# The pressure needed for a set maximum zone-centre phonon frequency without LO shift of BaSrTiSnO6 (Pmmm)

Which pressure brings the maximum zone-centre phonon frequency without LO shift of BaSrTiSnO6 (Pmmm) to 787 cm⁻¹ within 3 cm⁻¹? PET-OMat-S+D3(BJ) runs in UPET 0.3.1 decide it. Choice of setting is restricted to 0, 2.5, 5 and 7.5 GPa.

At 0 GPa the result is 751 cm⁻¹. Since the first run already sat at an end of the range and came out too low, the search can only move the other way. 2.5 GPa gives 770 cm⁻¹. A straight line through the last two results points to about 4.7 GPa. 5 GPa is the nearest setting and gives 787 cm⁻¹. This is within tolerance, and the search ends after three runs.

Each run made so far appears below, in the order it was made.

```
pressure (GPa)  max. phonon at Γ, no LO shift (cm⁻¹)
0                                                751
2.5                                              770
5                                                787
```